Among 10 crystals of space group C2/m, one with a formation energy of -0.785 eV/atom within 0.100 eV/atom is sought. Candidates are calculated one after the other with LDA using CP2K. For each candidate, the mean nearest-neighbour distance has been determined in previous calculations, as summarised in the table below.

```
candidate	mean nearest-neighbour distance (Å)
Ca2Si2Te3S3	2.5081
Zn2Al2GaInO8	1.9378
Bi2Te2Se	2.8821
TiSnSe2S2	2.5000
Al4GeO8	1.7806
Sb2Te2Se	2.7977
Y2ScInN4	2.2992
ScGaO3	1.9391
In4PClO4	2.2306
As2Te2Se	2.6123
```

In selecting candidates, use is made of the observation, based on earlier results for crystals of space group C2/m, that a larger mean nearest-neighbour distance is mostly associated with a higher formation energy.

The search begins with Zn2Al2GaInO8, for which the calculation gives -2.384 eV/atom. This value is too low, so a crystal with a larger mean nearest-neighbour distance is considered next: TiSnSe2S2, whose mean nearest-neighbour distance is 2.5000 Å. It gives -0.802 eV/atom. With this result, the crystal sought has been found, the target of -0.785 eV/atom having been met after two runs.